Which of 10 sheets that contain selenium has an interlayer binding energy of 0.30 J/m², within 0.01 J/m²? To answer this, the candidates are calculated one at a time with PET-OMat-S+D3(BJ) in UPET 0.3.1. Earlier calculations give the layer spacing for every candidate. They are listed below.

```
candidate                              form  layer spacing (Å)
InSe             parallel, Se over a hollow              8.299
HfSeS               turned 180°, Se over Hf              6.020
Sc2CdSe4               parallel, Se over Se             13.700
TiSe2                  parallel, Se over Se              6.701
BiAsTeSe2           turned 180°, Te over Se             10.496
GaInSeS                 parallel, Se over S              8.675
PtSe2         parallel, Se over a deeper Se              4.993
Sb2Se3     turned 180°, Se over a deeper Se              9.563
PtSeS               turned 180°, Se over Se              5.143
HfSe2                  parallel, Se over Hf              6.283
```

Earlier results for sheets that contain selenium show that those with a larger layer spacing mostly have a lower interlayer binding energy. This guides the choice.

The search starts with Sc2CdSe4. It gives 0.19 J/m². This falls short of the target. The next crystal, BiAsTeSe2, has a smaller layer spacing of 10.496 Å. Its result is 0.21 J/m². The result is too low. The next candidate is GaInSeS, with a smaller layer spacing of 8.675 Å. It gives 0.19 J/m². For GaInSeS, the value moved away from the target, against the rule. The layer spacing alone does not decide the result. The search continues. Since the result falls short of the target, the next candidate is chosen with a smaller layer spacing. This is TiSe2, with a layer spacing of 6.701 Å, and its calculation yields 0.29 J/m². So this crystal meets the target of 0.30 J/m². The search stops.